# Matching a wanted band gap within crystals that contain gallium: a computational search

This search covers 15 crystals that contain gallium and targets a band gap of 2.881 eV within 0.200 eV. The band gap is calculated for each candidate in turn, with HSE06 in VASP 6.6.1. From earlier calculations, the candidates have the following values of mean nearest-neighbour distance.

\begin{tabular}{lrr}
\hline
candidate & structure & mean nearest-neighbour distance (Å) \\
\hline
Ga6Mo & Fm-3m & 2.7563 \\
Ga3As2P & I-4m2 & 2.4180 \\
AlGaAg2S4 & I-42m & 2.3481 \\
GaIn6As7 & R3 & 2.5778 \\
GaO & Immm & 1.9475 \\
GaInCd4Ag2Se8 & Amm2 & 2.5650 \\
AlGaTl2Se4 & I-42m & 2.6179 \\
GaBN2 & P3m1 & 1.6490 \\
GaBN2 & R3m & 1.6463 \\
AlGaCu2Se4 & P222\_1 & 2.4151 \\
Li2Ga2TeS3 & C2 & 2.3665 \\
Sc5GaN6 & C2/m & 2.2188 \\
AlGaO3 & R3c & 1.8782 \\
AlGa3Ag4S8 & C2 & 2.3492 \\
LiMg2GaS4 & I-42m & 2.3474 \\
\hline
\end{tabular}

We are guided by a trend from earlier results for crystals that contain gallium: a larger mean nearest-neighbour distance mostly comes with a smaller band gap.

1. The first result, for AlGaO3, is 5.888 eV.
2. The result is above the target. Next is Ga3As2P, with a larger mean nearest-neighbour distance of 2.4180 Å, giving 1.755 eV.
3. The last two results point, on a straight line, to a mean nearest-neighbour distance of about 2.2709 Å. The nearest remaining crystal is Sc5GaN6, with 2.2188 Å, giving 1.486 eV.
4. The result for Sc5GaN6 breaks the rule of thumb, a reminder that the mean nearest-neighbour distance is not the only factor. The search continues. Since the value falls short, we try GaO, whose mean nearest-neighbour distance is smaller at 1.9475 Å. It gives 3.011 eV.

That matches the target of 2.881 eV, so this is the crystal sought.